Which of these 11 films with (100) faces has an ionisation energy of 4.191 eV, within 0.050 eV? I answered this with r2SCAN calculations in GPAW, one candidate after another. The geometries come from an earlier relaxation with PBEsol. From earlier calculations I already have the band gap for every candidate, listed below.

| candidate | crystal structure | film | band gap (eV) |
|---|---|---|---|
| Ga2InP3(100) | Imm2 | 7.9 Å | 1.55 |
| SnPb2TeSe2(100) | Immm | 8.7 Å | 0.46 |
| Cd4HgTe5(100) | Imm2 | 9.2 Å | 1.66 |
| TiGeO4(100) | Cmmm | 9.6 Å | 1.53 |
| GaIn2P3(100) | I-4m2 | 8.1 Å | 1.43 |
| BaLiGaP2(100) | I-4m2 | 7.9 Å | 0.15 |
| Pb2SeS(100) | Pmn2_1 | 8.6 Å | 1.27 |
| Al2GaP2N(100) | Imm2 | 9.0 Å | 1.20 |
| NaLiGa2Te4(100) | I-4 | 13.5 Å | 1.84 |
| Si3Ge(100) | Pmn2_1 | 11.6 Å, H-capped | 1.17 |
| Ga4InAs5(100) | I-4 | 4.6 Å | 0.69 |

Earlier results for films with (100) faces show that those with a larger band gap mostly have a higher ionisation energy. I use this to guide the choice.

The first candidate is Ga4InAs5(100), and its ionisation energy comes out as 4.942 eV.

To bring the value down I go to a smaller band gap: SnPb2TeSe2(100) at 0.46 eV gives 4.204 eV.

This is the crystal I was looking for.